## Finding the biaxial strain in the (001) plane that gives WO2 (rutile) the wanted volume per atom

Goal: the biaxial strain in the (001) plane that brings the volume per atom of WO2 (rutile) to 11.019 Å³, within 0.020 Å³. Each run is a calculation with PBEsol in VASP 6.6.1. The calculations can be set up at -0.8, 0, +0.8 and +1.6 %, and at no other settings.

First run: at +0.8 %, the value is 11.129 Å³.

So far the result is too high. It is known that stretching a crystal usually gives it more volume. That points to 0 % as the next setting, and it gives 11.006 Å³.

This lies within the tolerance of the target, so the search ends here.

To reach exactly 11.019 Å³, the interpolation between runs suggests about +0.085 %.